### A target mean nearest-neighbour distance and where to find it among crystals that contain nickel

We want a crystal with a mean nearest-neighbour distance of 2.418 Å, give or take 0.030 Å, from a set of 14 crystals that contain nickel. Each candidate gets its own CHGNet 0.3.0 calculation in the chgnet package. The table below gives the mean atomic mass of each candidate, which is known beforehand.

```
candidate   structure  mean atomic mass (u)
NiPd2B3          Cmcm                 50.66
InNi2AsO6          R3                 40.31
In7Ni4Sb          R3m                 96.69
Ni2SeS          P-6m2                 57.10
Ni3PtSi4           Pm                 60.44
VNi3           I4/mmm                 56.76
NiSn        CsCl type                 88.70
NiW            P4/mmm                121.27
Ni3Se2            R32                 66.80
CoNiAs2          Pnnm                 66.87
NiB              Pnma                 34.75
MnNi3      Cu3Au type                 57.75
Al4Ni15Ge      P4/mmm                 53.05
Sr3NiIrO6        R-3c                 55.43
```

For crystals that contain nickel, the mean atomic mass and the mean nearest-neighbour distance have mostly risen together in earlier results. So we pick candidates with that in mind.

For InNi2AsO6, the first candidate, the calculation gives 1.938 Å.

That is below the target. A crystal with a higher mean atomic mass should help, so NiSn (88.70 u) is next, giving 2.775 Å.

Drawing a straight line through the last two results, the target should lie near a mean atomic mass of 68.06 u. The closest remaining candidate is CoNiAs2 (66.87 u), which gave 2.388 Å.

Found it after three runs. The search ends.